This search asks which of 11 crystals of four elements reaches an effective hole mass of 1.9 mₑ, with a tolerance of 0.1 mₑ. The calculations use PBE in ABINIT and treat the candidates one by one. The band gap of each candidate is already known from earlier calculations, and the table below lists it.

| candidate | structure | band gap (eV) |
|---|---|---|
| NbInPb2O6 | Amm2 | 2.66 |
| YNbSi2O8 | I-4m2 | 2.63 |
| Sc2ZrS2N2 | P-6m2 | 0.62 |
| Al7InAs3P5 | Cm | 1.48 |
| Y2TaNbO8 | C2 | 3.68 |
| TiWBi2O8 | C2 | 2.16 |
| YSc2AlN4 | Cm | 0.46 |
| CsKSn2I6 | P4/mmm | 0.48 |
| Al3GaP2N2 | Pm | 0.65 |
| ScAlGa2Se6 | R3 | 0.65 |
| SiGeSn2O8 | Pm | 1.16 |

Earlier results for crystals of four elements show that those with a larger band gap mostly have a larger effective hole mass as well, and we can use this to guide our choice. For TiWBi2O8, the first candidate, the result is 0.7 mₑ. Since the result is too low, the next candidate should have a larger band gap. Y2TaNbO8, at 3.68 eV, gives 1.8 mₑ. That is close enough to 1.9 mₑ, which makes this crystal the one we wanted. We needed two runs to find it.